Which strain along [11-20] under uniaxial stress puts the minimum direct gap of Al3Ga2P5 (R3m) at 2.412 eV, allowing 0.020 eV either way? Runs with r2SCAN in VASP provide the answer. Runs were possible at a fixed set of values, namely 0, +1.2, +2.4 and +3.6 %.

At +3.6 %, the first calculation yields 2.046 eV.

The first run sat at one end of the range of settings, and its result came out too low. That leaves settings on one side only. The next run, at +2.4 %, gives 2.175 eV.

The last two runs define a straight line. It hits the target at roughly +0.2 %. At 0 %, the nearest setting, the value is 2.420 eV.

This meets the target closely enough, and the search ends.

The runs are gathered in the table that follows. Their order matches the order in which they were made.

```
strain (%)  minimum direct gap (eV)
3.6                           2.046
2.4                           2.175
0                             2.420
```